Tuning the maximum atomic spin moment of CoCu3 (R-3m) by biaxial strain in the (11-20) plane

Here we look for the biaxial strain in the (11-20) plane at which the maximum atomic spin moment of CoCu3 (R-3m) equals 1.424 μB, within 0.008 μB, based on PBEsol calculations in the unnamed plane-wave code. Runs are available only at the following settings: -4.5, -3, -1.5 and 0 %.

Starting at -3 %, the calculation gives 1.477 μB. Since the result lies above the target and one run says nothing about the trend, a second run is made at -4.5 %. It yields 1.426 μB. That is within the tolerance, so the search ends here.